The target was a maximum zone-centre phonon frequency without LO shift of 531.08 cm⁻¹, within 0.40 cm⁻¹, for ZrN (rock salt), to be reached by choosing the shear strain between [001] and [110]. The calculations were done with HISS in the unnamed code. The calculations could be set up only at the following settings: 0, +2.25, +4.5 and +6.75 %.

The starting point was 0 %, where the value came out as 522.16 cm⁻¹. Starting from an extreme setting gave a value that was too low. With every remaining setting on one side, +4.5 % was tried next, and the result was 528.51 cm⁻¹. A linear estimate from the last two runs put the target at about +6.3 %, so the next run was at +6.75 %, the closest setting available. It gave 530.93 cm⁻¹. That value was close enough to 531.08 cm⁻¹, and the search stopped there, having taken three runs.